This section determines, by PBEsol calculations in GPAW, the strain along [0001] under uniaxial stress that brings the mean nearest-neighbour distance of Ga2SbAs (R3m) to 2.495 Å within 0.002 Å. Only the settings -3, -1.5, 0, +1.5 and +3 % can be computed.

A first calculation at 0 % returns 2.513 Å.
It is known that stretching a crystal usually moves its atoms apart. With the present value too high, the next run uses −3 % and gives 2.495 Å.
The tolerance is met, and no further runs are needed. The search took two runs.